Finding the pressure at which Na3SbSe4 (I-43m) has a desired minimum direct gap

The aim was to find the pressure at which Na3SbSe4 (I-43m) attained a minimum direct gap of 1.574 eV within 0.020 eV. Calculations were performed with TASK in GPAW. Prior to these calculations, the structures were relaxed with PBEsol. Only the settings 0, 1.5, 3, 4.5 and 6 GPa were available for the calculations.

The first run, at 3 GPa, gave 1.496 eV. The value so far was too low, so a second calculation was performed at 1.5 GPa to determine the direction. This gave 1.583 eV. At 1.5 GPa, the 1.583 eV obtained met the target. The search required two runs. Interpolation between the runs indicated that exactly 1.574 eV would be reached at about 1.66 GPa.